**Matching the band gap of InAlN2 (P3m1) to a target value through the share of In replaced by Sc**

At which share of In replaced by Sc does the band gap of InAlN2 (P3m1) come to 1.6 eV, within 0.1 eV? This is determined with LDA in PySCF 2.15.1. The crystal structures had been relaxed beforehand with PBE. No settings other than 0, 33.3, 66.7 and 100 % were considered in the runs.

Starting at 0 %, a value of 0.3 eV is obtained.
The first run was made at the extreme setting and gave a value that is too low, so only settings on one side remain. The next run, at 66.7 %, gives 1.6 eV.
With this, the tolerance is satisfied. In total, two runs were made.